Determination of the biaxial strain in the (0001) plane at which GaAlN2 (P3m1) reaches a specified density

The following runs, performed with PBEsol in Quantum ESPRESSO, seek the biaxial strain in the (0001) plane that brings the density of GaAlN2 (P3m1) to 4.77 g/cm³, with a tolerance of 0.01 g/cm³. Calculations are available only at the following settings: -1, -0.5, 0, +0.5 and +1 %.

The first run, at +0.5 %, gives 4.70 g/cm³. So far the result is too low. It is known that stretching a crystal usually lowers its density. The search therefore moves to 0 %, which yields 4.74 g/cm³. A straight line through the last two runs reaches the target at about -0.37 %. The nearest available setting is -0.5 %, which gives 4.77 g/cm³. This lies within the tolerance around the target of 4.77 g/cm³, and the search ends after three runs.

The following table records every run discussed here, in the sequence of execution.

| strain (%) | density (g/cm³) |
|---|---|
| 0.5 | 4.70 |
| 0 | 4.74 |
| -0.5 | 4.77 |